One candidate at a time, the elastic constant C13 of 10 crystals that contain strontium is calculated with rigid-ion Morse in LAMMPS 22 Jul 2025 until one comes to 89 GPa within 3 GPa. The table sets out the volume per atom of every candidate, as known from earlier calculations.

```
candidate	structure	volume per atom (Å³)
BaSr2Zr3O9	P-3m1	14.5
BaSr2TiSn2O9	P-3m1	13.2
Sr3ZrTiO7	I4mm	14.3
BaSrGe2O6	P4/mmm	11.6
Sr2TiO4	I4/mmm	13.8
Sr3Al2O6	I4/mmm	13.1
SrZrAl2O6	P4/mmm	10.2
BaSrZrSnO6	P4/mmm	14.2
SrCaO2	P-6m2	15.3
BaSrZr2O6	P4/mmm	14.6
```

Earlier results for crystals that contain strontium show that those with a larger volume per atom mostly have a lower elastic constant C13, which guides the choice. First comes Sr3ZrTiO7. Its elastic constant C13 is 74 GPa. That is too low. The next candidate has a smaller volume per atom: Sr2TiO4 (13.8 Å³), which gives 85 GPa. A linear estimate from the last two results places the target near a volume per atom of 13.6 Å³. The closest remaining candidate is BaSr2TiSn2O9, at 13.2 Å³, which gives 90 GPa. That matches the target of 89 GPa within the tolerance, so this is the crystal looked for, found after three runs.